A crystal with a set formation energy, chosen from crystals that contain vanadium

Among 11 crystals that contain vanadium, the aim is to find a crystal with a formation energy of −0.3361 eV/atom, within 0.0800 eV/atom. The calculations use HSE06 in the unnamed code and treat one candidate at a time. Values of the mean nearest-neighbour distance for all candidates come from earlier calculations and are shown here.

```
candidate,mean nearest-neighbour distance (Å)
Ta2V2Si4AsP3 (I4mm),2.49
VCu2 (Immm),2.44
VNi2 (Immm),2.49
V6SiSn (Pm-3),2.35
Ti2VC3 (P-3m1),2.11
Nb2V (I4/mmm),2.71
BiVO4 (I4_1/amd),1.82
Ta2VN3 (R32),2.16
VIr4W3 (Imm2),2.61
VPbO2 (R-3m),2.15
V4C3O (R-3m),2.03
```

In earlier results for crystals that contain vanadium, a higher formation energy is mostly found together with a larger mean nearest-neighbour distance. This helps in picking the next candidate. For the first candidate, BiVO4, the calculated formation energy is −1.9756 eV/atom. With the value too low, a candidate with a larger mean nearest-neighbour distance follows. VCu2, whose mean nearest-neighbour distance is 2.44 Å, gives 0.2002 eV/atom. According to a straight line through the last two results, a mean nearest-neighbour distance of about 2.29 Å should meet the target. The closest of the remaining crystals is V6SiSn, with 2.35 Å, which gives −0.3176 eV/atom. This crystal is the one that was looked for, and the search ends after three runs.